There are 12 crystals that contain lithium to choose from, and the one wanted has a minimum direct gap of 1.01 eV, to within 0.10 eV. Its minimum direct gap is found by calculations with PBEsol+D3(BJ) in SIESTA, done for one candidate after another.

Before the search starts, the mean atomic mass of each candidate is known. The values are given below.

| candidate | mean atomic mass (u) |
|---|---|
| Li4SO (P-43m) | 12.6 |
| LiGaO2 (P4/mmm) | 27.2 |
| Na3LiS4 (P3m1) | 25.5 |
| Li2CdSnS4 (I-42m) | 46.7 |
| NaLiBi2O6 (R3) | 54.4 |
| LiBiBr2Cl2 (Cmmm) | 74.4 |
| K2LiBiCl6 (P4/mmm) | 50.7 |
| Li3SbO4 (P-43m) | 25.8 |
| Li2O (rutile) | 10.0 |
| Cs2LiBiCl6 (P4/mmm) | 69.4 |
| Li2S (antifluorite) | 15.3 |
| Rb2LiBiCl6 (P4/mmm) | 60.0 |

Earlier results for crystals that contain lithium show that those with a higher mean atomic mass mostly have a lower value of the minimum direct gap. This was used to guide the choice of candidates. For the first candidate, Li4SO, the calculated minimum direct gap is 2.98 eV. Since the result is above the target, a crystal with a higher mean atomic mass is chosen next. This is Li2CdSnS4, whose mean atomic mass is 46.7 u, and it gives 1.91 eV. This is too high, so the next candidate has a higher mean atomic mass: Cs2LiBiCl6, with 69.4 u. It gives 0.93 eV. With this value inside the tolerance, this crystal is the one that was looked for.